At which strain along [0001] under uniaxial stress does the minimum direct gap of MgZn2CdS4 (P3m1) reach 3.44 eV, within 0.01 eV? Calculations with PBE0@PBE in GPAW answer the question. Before these calculations, the structures were relaxed with a different method, PBEsol. Calculations are available only at -3, -1.5, 0, +1.5 and +3 %.

The search begins at 0 %, which gives 3.48 eV.
Too high so far. A second run at −1.5 % is needed to see which way to go, and it gives 3.53 eV.
The last two runs, joined by a straight line, point to about +1.2 %. The nearest setting on offer is +1.5 %. It gives 3.41 eV.
The search ends without a match. Between 0 % and +1.5 %, two adjacent settings, the result crosses the target of 3.44 eV, although neither comes within the tolerance. Of the two, +1.5 % comes closest with 3.41 eV. Interpolating linearly gives a setting of about +0.9 %.

Each of the runs described so far appears in the table below, in the order in which it was carried out.

| strain (%) | minimum direct gap (eV) |
|---|---|
| 0 | 3.48 |
| −1.5 | 3.53 |
| 1.5 | 3.41 |